We seek the strain along [0001] under uniaxial stress at which Ni3P3TeCl3 (R3) has a transverse strain of −0.160 %, to within 0.040 %, and we use PBE+D3(BJ) in VASP to find it. Our calculations admit no settings other than -1.6, -0.8, +0.8 and +1.6 %.

At +1.6 %, the starting point, the calculation yields −0.364 %. The value so far is too low. Since a crystal that is stretched in one direction usually shrinks across it, the next run moves to +0.8 %, which gives −0.186 %. With this value inside the tolerance, the search stops. It takes two runs in all.